**Determination of the biaxial strain in the (0001) plane at which NiSe2 (CdI2 type) attains a specified maximum zone-centre phonon frequency without LO shift**

The aim is a maximum zone-centre phonon frequency without LO shift of 282 cm⁻¹ (tolerance 1 cm⁻¹) for NiSe2 (CdI2 type), to be reached by adjusting the biaxial strain in the (0001) plane. All runs are carried out with VASP at the r2SCAN+D3(BJ) level. No settings other than -2.4, -1.2, 0, +1.2 and +2.4 % are available for runs.

At 0 %, a value of 275 cm⁻¹ is obtained.

The value is below the target, and the direction of change is not yet known, so -2.4 % is tried next. It gives 289 cm⁻¹.

The last two runs, joined by a straight line, put the target at roughly -1.2 %. The run is made at -1.2 %, the nearest available setting, and gives 282 cm⁻¹.

With this result inside the tolerance, the search is complete after three runs.